Among 13 crystals of two elements, one with a density of 5.58 g/cm³ (within 0.20 g/cm³) is sought. Candidates are calculated one after the other with r2SCAN in VASP 6.6.1. The following table lists the mean atomic mass of the candidates, which is known beforehand.

\begin{tabular}{lrr}
\hline
candidate & structure & mean atomic mass (u) \\
\hline
MnBi & NiAs type & 132.0 \\
HfAu3 & R-3m & 192.3 \\
GeC & Pm & 42.3 \\
RhSe2 & Pa-3 & 87.0 \\
AlS & rock salt & 29.5 \\
NiSe & rock salt & 68.8 \\
YTl & CsCl type & 146.6 \\
ZrS2 & Pca2\_1 & 51.8 \\
Au2P3 & C2/m & 97.4 \\
SrMg & P4/mmm & 56.0 \\
Nb3C2 & P6\_3/mmc & 60.5 \\
YAg & CsCl type & 98.4 \\
AlCu2 & I4/mmm & 51.4 \\
\hline
\end{tabular}

Since earlier results for crystals of two elements show that a higher density is mostly found together with a higher mean atomic mass, the candidates were chosen accordingly.

A first calculation for Nb3C2 yields 7.49 g/cm³. As the result is above the target, GeC was chosen next for its lower mean atomic mass (42.3 u). This gives 5.61 g/cm³. With the target of 5.58 g/cm³ matched within tolerance, the search ends at this crystal after two runs.